We sought the strain along [0001] under uniaxial stress at which the uniaxial stress of KNbO3 (R3m) reaches −1.74 GPa within 0.40 GPa, using PBE calculations in VASP 6.6.1. Calculations are available only at the following settings: -2, -1, +1 and +2 %.

An initial calculation at −2 % yields −3.83 GPa. Because more stretching needs more tensile stress, a value that is too low indicates on which side the target lies. The next run was therefore made at +1 % and yielded 1.73 GPa. The straight line through the last two points meets the target at roughly −0.9 %. We therefore ran −1 %, the nearest available setting, and obtained −1.87 GPa. With the target of −1.74 GPa reproduced within the tolerance, the search is complete.